# Adjusting pressure to reach a specified band gap in Li2P3 (C2/m)

Target: a band gap of 0.686 eV (tolerance 0.006 eV) for Li2P3 (C2/m), to be reached by adjusting the pressure. Method LDA, code GPAW 26.7.0. All calculations start from structures previously relaxed with PBE+D3(BJ). No settings other than 0, 1.5, 3, 4.5 and 6 GPa can be run.

Starting at 0 GPa gives 0.753 eV. The value from the first run, taken at a range limit, exceeds the target. The search continues on the one open side with 1.5 GPa, which gives 0.719 eV.

A linear estimate from the last two runs puts the target near 3.0 GPa. The next run is at 3 GPa, the closest setting available, and gives 0.702 eV. The last two results, joined by a straight line, reach the target at about 4.4 GPa. At 4.5 GPa, the nearest available setting, the result is 0.688 eV. This is within the tolerance, and the search ends after four runs.